## Finding the biaxial strain in the (0001) plane at which ZnCu6 (R-3m) reaches a target volume per atom

For ZnCu6 (R-3m), we look for the biaxial strain in the (0001) plane that brings the volume per atom to 11.982 Å³, within 0.050 Å³. The runs are done with PBEsol in VASP. Runs can only be done at -1.5, 0, +1.5 and +3 %. Nothing in between is available.

A first run at 0 % gives a value of 11.648 Å³. We know that stretching a crystal usually gives it more volume. With the value so far too low, the next setting to try is +1.5 %. It gives 11.878 Å³. Not far enough yet, so the search moves on to +3 %, which gives 12.109 Å³. The search ends without a setting inside the tolerance. 11.982 Å³ falls between the results for +1.5 % and +3 %. Closest: +1.5 %, with 11.878 Å³. Interpolating linearly between the two gives roughly +2.2 %.